## Target volume per atom of Mn3CdTe4 (P-3m1): scan over pressure

The question was at which pressure the volume per atom of Mn3CdTe4 (P-3m1) would come to 22.4 Å³, with a tolerance of 0.2 Å³. Calculations with MACE-MPA-0 in MACE were used to answer it. Runs could be carried out only at 0, 1.5, 3, 4.5 and 6 GPa.

We started at 6 GPa, which gave 21.2 Å³. So far the value had been too low. It is established that pressure lowers the volume per atom, so 4.5 GPa was chosen for the next run, and it gave 22.4 Å³. This met the requirement, and no further runs were made.